We look among 13 crystals of the CsCl type for one with a band gap of 3.98 eV, within 0.20 eV. The candidates are calculated one after the other with LDA, using VASP. The table below lists the volume per atom of each candidate, taken from earlier calculations.

```
candidate  volume per atom (Å³)
CsH                       24.28
SrCd                      29.59
CsI                       42.85
CsBr                      35.71
TlCl                      25.25
MnS                       16.56
ScAl                      18.18
KBr                       28.20
TiAu                      16.24
NaH                       11.86
RbBr                      31.33
MnRh                      12.88
NbRu                      15.21
```

Since earlier results for crystals of the CsCl type show the band gap mostly to be larger when the volume per atom is larger, the candidates are chosen with this in mind. For the first candidate, CsBr, the band gap comes out at 4.50 eV. As the result lies above the target, the next choice is RbBr, with a smaller volume per atom of 31.33 Å³. It gives 4.13 eV. The result fits the target, so this is the crystal in question. In all, two runs were made.